**Control of maximum zone-centre phonon frequency without LO shift in SnSb2Te4 (single layer) by biaxial strain in its plane**

We determine the biaxial strain in its plane at which the maximum zone-centre phonon frequency without LO shift of SnSb2Te4 (single layer) reaches 166 cm⁻¹ to within 1 cm⁻¹, using PBE calculations in VASP 6.6.1. The search is restricted to the discrete settings -0.8, 0, +0.8 and +1.6 %.

A first run is performed at 0 % and gives 163 cm⁻¹. The value is too low. Since one run alone does not show which way to proceed, a further run is made at +1.6 %, which yields 156 cm⁻¹.

From a linear estimate through the last two points, the target should lie at roughly -0.69 %. At -0.8 %, the closest available setting, we obtain 166 cm⁻¹. The target is reproduced within the tolerance, and the search terminates at this point.